# Finding the biaxial strain in the (001) plane that gives BaZnSeO (Pm) a target band gap

You vary the biaxial strain in the (001) plane for BaZnSeO (Pm) until its band gap comes to 1.17 eV within 0.02 eV. The calculations run in SIESTA with PW91. The crystal structures were relaxed with PBE before these calculations. You can run the calculation only at -3, -1.5, 0, +1.5 and +3 %.

You start at 0 % and obtain 1.07 eV. The result falls short of the target. A second run at +3 % shows the direction and gives 1.22 eV. A linear estimate from the last two runs points to about +2.0 %. You take the closest setting, +1.5 %, and get 1.16 eV. That meets the target within the tolerance. The search ends here, after three runs.